The aim of this numerical experiment is to find the biaxial strain in the (001) plane at which the Fermi velocity of Cd2Rh (P4/mmm) reaches 7.140 ×10⁵ m/s, within 0.040 ×10⁵ m/s, using PBEsol calculations in VASP. Runs are available at -0.8, 0, +0.8 and +1.6 % and at no other setting.

We begin at 0 %, where the calculation yields 7.440 ×10⁵ m/s. The result lies above the target. One run alone does not reveal the direction in which to move, so we try -0.8 % next and obtain 7.734 ×10⁵ m/s. Drawing a straight line through the two most recent results, we estimate that the target is reached near +0.82 %. We therefore run at +0.8 %, the closest available setting, and obtain 7.148 ×10⁵ m/s. Since this falls inside the tolerance, the search ends, after three runs in total.